We wanted to find the biaxial strain in the (110) plane at which the mean nearest-neighbour distance of Y3InC (Pm-3m) came to 2.6441 Å, within 0.0030 Å, and answered this with PBEsol calculations in GPAW. The available settings were -2.4, -1.2, 0, +1.2 and +2.4 %, and no calculations were made between or beyond them.

The search started with a run at 0 %, which gave 2.6316 Å. Given a value that was too low, and given that stretching a crystal usually moves its atoms apart, the search moved to +1.2 %. The calculation returned 2.6383 Å. From the last two runs, a linear estimate put the target at about +2.2 %. The nearest setting we could use was +2.4 %. It gave 2.6453 Å. The value was within the tolerance of the target, which ended the search.